# Which share of Pt replaced by Pd gives Pt (fcc) the wanted lattice parameter a

Problem: at which share of Pt replaced by Pd does the lattice parameter a of Pt (fcc) reach 3.9125 Å, within 0.0020 Å? I answer this with r2SCAN calculations in VASP. For the calculations, I am limited to 0, 25, 50, 75 and 100 %.

Starting at 0 %, I get 3.9428 Å. Starting from the extreme setting gave a value that is too high, so I move inward to 25 %. The result is 3.9323 Å. From the last two points, a straight line gives roughly 72 %. The closest setting I can use is 75 %, and it gives 3.9156 Å. The last step went the right way but not far enough, so I go on to 100 %. It gives 3.9116 Å. This is within the tolerance, so the search ends here after four runs.